This section looks for the biaxial strain in the (0001) plane that brings the mean nearest-neighbour distance of Zr3Ag4Ge2 (P-62m) to 2.6901 Å within 0.0020 Å. Each run is a PET-OMat-S calculation in UPET 0.3.1. You can pick from -3, -2, -1 and 0 %, and no other settings are possible for the runs.

The first run, at 0 %, gives 2.7233 Å.
It helps to remember that stretching a crystal usually moves its atoms apart. Our value is too high, so −1 % is the next setting on the right side, and it gives 2.7140 Å.
The linear estimate from the last two runs is about −3.6 %. At −3 %, the nearest available setting, we get 2.6903 Å.
The result lies within the tolerance, which completes the search.